Among 13 crystals that contain magnesium, the target is a bulk modulus of 172 GPa to within 4 GPa. Calculations use MACE-MPA-0 in MACE 0.3.16 and treat one candidate at a time. The candidates and their formation energies, as obtained in earlier calculations, are as follows.

| candidate | structure | formation energy (eV/atom) |
|---|---|---|
| Lu4MgZnPd2 | R-3m | -0.553 |
| Mg2SeS | P3m1 | -1.334 |
| Mg2GaIn2Hg | Pm | -0.074 |
| Mg2ZnCdTe4 | Cm | -0.685 |
| MgBe4Au3 | R3 | -0.101 |
| Mg9Zn2CdO12 | C2/m | -2.439 |
| MgZn2CdSe4 | Cm | -0.821 |
| Ca2MgZn2O5 | R3m | -2.262 |
| MgHfO3 | Pnma | -3.278 |
| MgCu2Sn | P6_3/mmc | -0.092 |
| MgZn2CdO4 | I4/mmm | -1.651 |
| MgZn2HgSe4 | Pmm2 | -0.714 |
| Mg4CdO5 | I4/m | -2.438 |

Earlier results show a trend for crystals that contain magnesium. Those whose formation energy is higher mostly have a lower bulk modulus, and this guides the selection.

The search begins with MgZn2CdSe4, which gives 48 GPa. The result falls short of the target. Moving to a lower formation energy, we take MgHfO3 (-3.278 eV/atom), which gives 171 GPa. This crystal fits the requirement within the tolerance, which completes the search after two runs.